The question is which of 16 crystals of space group Imm2 has a Young's modulus of 87.2 GPa. A tolerance of 2.0 GPa is allowed. Each candidate is calculated one at a time with Stillinger-Weber in LAMMPS.

The volumes per atom below are taken from earlier calculations, one per candidate.

```
candidate	volume per atom (Å³)
CdHg2Te3	33.792
Cd2Hg3Te4Se	32.631
Zn5Te2SeS2	23.889
Hg5TeSe4	29.188
CdHg2S3	25.030
Zn5TeSe3S	23.448
Cd5Te2Se2S	29.466
Hg3TeSeS	28.771
CdHg2Se2S	26.973
Cd2HgSeS2	25.871
Zn4CdTeSe4	24.816
ZnCd2S3	23.013
Zn3Cd2Te4Se	29.298
Zn3TeSeS	23.839
Cd2Hg3Te3Se2	31.351
Cd3TeSeS	28.638
```

Earlier results for crystals of space group Imm2 show a pattern. Those with a larger volume per atom mostly have a lower Young's modulus. This guides the choice.

The first calculation is for Hg5TeSe4. It yields 47.0 GPa. The value is too low. We choose ZnCd2S3, whose volume per atom is smaller, at 23.013 Å³. It returns 86.8 GPa. This matches the target of 87.2 GPa. The crystal sought is found after two runs.